Using LDA in VASP, candidates from 10 crystals that contain molybdenum are calculated one after the other until one has a formation energy within 0.0900 eV/atom of −1.6411 eV/atom. Earlier calculations already give the mean nearest-neighbour distance of every candidate, listed below.

```
candidate         structure  mean nearest-neighbour distance (Å)
RbMo2O6               Fd-3m                                 2.05
ZrHfMoN3               P3m1                                 2.18
HfMoTeS3               P3m1                                 2.51
MoAsF                   R3m                                 2.27
Li2HfMoO6               R-3                                 1.93
Nb3Al2Mo3              Pmm2                                 2.56
Zr2MoN3               P-3m1                                 2.21
NaMoS3     cubic perovskite                                 2.52
W5Mo3                   R32                                 2.57
TaW5Mo2              I4/mmm                                 2.72
```

Guiding the choice: in earlier results for crystals that contain molybdenum, those with a larger mean nearest-neighbour distance mostly had a higher formation energy.

The search starts with W5Mo3, whose formation energy comes out at 0.0931 eV/atom. Above target, so the next pick is RbMo2O6, whose mean nearest-neighbour distance, 2.05 Å, is smaller. Result: −2.3545 eV/atom. The two most recent results, joined by a straight line, point to a mean nearest-neighbour distance of roughly 2.20 Å. Zr2MoN3, with 2.21 Å, is the nearest remaining candidate, and its calculation gave −1.6256 eV/atom. That meets the target: Zr2MoN3 comes out at −1.6256 eV/atom. Total: three runs.